Among 11 crystals of four elements, the search looks for one with a band gap of 1.435 eV (within 0.090 eV). Each candidate is calculated separately with PBE in VASP. For every candidate, the mean atomic mass is already known. It is given in the following table.

| candidate | mean atomic mass (u) |
|---|---|
| Zn2Cd4Te3Se3 (Cm) | 100.0 |
| Ti4CrFe2Ir (R3m) | 68.4 |
| HfSiGe2O6 (P4/mmm) | 44.8 |
| Al5Sb2As2P (Imm2) | 55.9 |
| InTlCu2Se4 (I-4) | 95.3 |
| HfCoNiSi2 (F222) | 70.5 |
| NiBiSO2 (P4mm) | 66.3 |
| Cs2Zn3SeN2 (P6/mmm) | 71.1 |
| Al3Ga4InO12 (P-3m1) | 33.3 |
| CsGaTeSe (Pmm2) | 102.3 |
| BaMgC2O6 (R-3m) | 28.2 |

Among crystals of four elements, earlier results suggest that the band gap mostly falls as the mean atomic mass rises. The search uses this to choose the next candidate. The search begins with Ti4CrFe2Ir, which gives 0.000 eV. Too low, so the next choice is HfSiGe2O6, whose mean atomic mass is lower (44.8 u). The result is 1.115 eV. A linear estimate from the last two results places the target near a mean atomic mass of 38.0 u. The closest remaining candidate is Al3Ga4InO12, at 33.3 u. It gives 2.196 eV. This search did not find a matching crystal in three runs. Its results, read together with the search rule, place the wanted mean atomic mass between 33.3 u and 44.8 u. No untried candidate has a mean atomic mass within those bounds. The closest value obtained was 1.115 eV, for HfSiGe2O6.